Matching a wanted bulk modulus within crystals that contain phosphorus

Out of 11 crystals that contain phosphorus, we want the one with a bulk modulus of 110 GPa, within 7 GPa. Candidates are calculated in turn with MACE-MPA-0, using MACE 0.3.16.

For each candidate, the volume per atom is already known from earlier calculations, as listed here.

| candidate | structure | volume per atom (Å³) |
|---|---|---|
| TiNb2MnP2 | Pmn2_1 | 14.12 |
| Sr2Au2AsP | P-6m2 | 24.37 |
| Ta3Nb2VAsP5 | Cm | 15.45 |
| Al4SbAs2P | Pm | 23.93 |
| MgCdSi2As2P2 | C2 | 22.84 |
| TiP | rock salt | 14.97 |
| KAg2PS4 | I-42m | 23.42 |
| WPO5 | P4/nmm | 12.12 |
| Cs4VInP4 | I222 | 35.15 |
| HfTa3P2C2 | P3m1 | 13.82 |
| AlGaSbP | P222_1 | 24.88 |

The choice follows a trend seen for crystals that contain phosphorus. Earlier results show that a larger volume per atom mostly comes with a lower bulk modulus.

1. For Cs4VInP4, the first candidate, the bulk modulus is 22 GPa.
2. Since that is too low, we choose AlGaSbP, with a smaller volume per atom of 24.88 Å³, and obtain 66 GPa.
3. Fit a straight line to the last two results and the target falls at a volume per atom of roughly 14.61 Å³. We take TiP, with 14.97 Å³, and get 114 GPa.

This is the crystal we were after, found after three runs.